We seek the biaxial strain in the (11-20) plane for which the volume per atom of Zn3CdSe2S2 (R3m) equals 22.254 Å³ within 0.050 Å³. The calculations are done with r2SCAN using the unnamed code. Runs were possible only at the settings -1.2, 0, +1.2 and +2.4 %.

The first run, at +2.4 %, gives 23.211 Å³.
The value obtained so far is too high. Since stretching a crystal usually gives it more volume, the search moves to 0 %. This run gives 22.541 Å³.
The last two runs suggest, on a straight line, a setting of about -1.0 %. The closest available choice is -1.2 %, which gives 22.232 Å³.
This value meets the target of 22.254 Å³ within the tolerance. The search is complete.

All runs are collected in the following table. They appear in the order in which they were carried out.

```
strain (%),volume per atom (Å³)
2.4,23.211
0,22.541
-1.2,22.232
```